At which biaxial strain in its plane does WMoTe2S2 (single layer) have a film height of 3.852 Å, within 0.006 Å? This is determined with PBE calculations in CP2K. The answer must come from runs at 0, +1, +2 and +4 %, since these are the only settings that can be computed.

Run 1 is at +4 %: 3.766 Å.

The opening run at the end of the available range fell short of the target. With one side excluded, +2 % is tried next. It gives 3.823 Å.

A linear estimate from the last two runs puts the target at about +1.0 %. The run at +1 %, the closest setting, gives 3.852 Å.

The target is met within the tolerance, which ends the search.